## Finding the strain along [110] under uniaxial stress that gives MgSe (rock salt) the wanted volume per atom

Goal: find the strain along [110] under uniaxial stress that brings the volume per atom of MgSe (rock salt) to 20.601 Å³, give or take 0.040 Å³. Method: RPBE+D3+SOC, code: VASP 6.6.1. Runs are possible only at -1.5, 0, +1.5 and +3 %.

Our first setting is 0 %. It gives 20.505 Å³. The value so far is too low. Since stretching a crystal usually gives it more volume, the next setting to try is +3 %, which gives 20.857 Å³. A straight line through the last two runs reaches the target at about +0.8 %. The nearest setting we can use is +1.5 %, and it gives 20.680 Å³. We stop here with no setting that works. The results for 0 % and +1.5 % lie on either side of 20.601 Å³, and these two settings are next to each other, so there is nothing in between to try. Neither is within the tolerance. The closest is +1.5 %, giving 20.680 Å³, and a straight line between the two results crosses the target at about +0.8 %.

All runs from the steps above are gathered here in order of execution.

| strain (%) | volume per atom (Å³) |
|---|---|
| 0 | 20.505 |
| 3 | 20.857 |
| 1.5 | 20.680 |